**Searching crystals of space group R3 for a crystal of given transverse speed of sound**

Out of 10 crystals of space group R3, which has a transverse speed of sound of 2.90 km/s, within 0.07 km/s? I computed candidates one after another with PBEsol in the unnamed code.

Each candidate's mean nearest-neighbour distance, from earlier calculations:

\begin{tabular}{lr}
\hline
candidate & mean nearest-neighbour distance (Å) \\
\hline
SiBPN4 & 1.498 \\
Lu2AlGaO6 & 1.993 \\
YAlIn2O6 & 2.004 \\
PbSb2O6 & 2.056 \\
TiZn2PbO6 & 1.960 \\
SnSb2O6 & 2.039 \\
AlGaIn2S6 & 2.445 \\
MgTiZnSnO6 & 1.953 \\
GeSb2O6 & 1.980 \\
LuAl2GaO6 & 1.927 \\
\hline
\end{tabular}

The choice uses a trend from earlier results for crystals of space group R3: where the mean nearest-neighbour distance is larger, the transverse speed of sound is mostly lower.

1. Starting with SnSb2O6: 1.85 km/s.
2. As the value fell short of the target, LuAl2GaO6, whose mean nearest-neighbour distance is smaller at 1.927 Å, was calculated next and gave 3.75 km/s.
3. Linear estimate: the target sits at a mean nearest-neighbour distance near 1.977 Å. Of the remaining candidates, GeSb2O6 (1.980 Å) is closest, giving 2.45 km/s.
4. Too low. A smaller mean nearest-neighbour distance should help, so the next candidate is MgTiZnSnO6, with a mean nearest-neighbour distance of 1.953 Å. It gives 3.36 km/s.
5. Too high. A larger mean nearest-neighbour distance should help, so TiZn2PbO6 (1.960 Å) comes next and yields 2.93 km/s.

That is the one, so no further candidates need to be checked.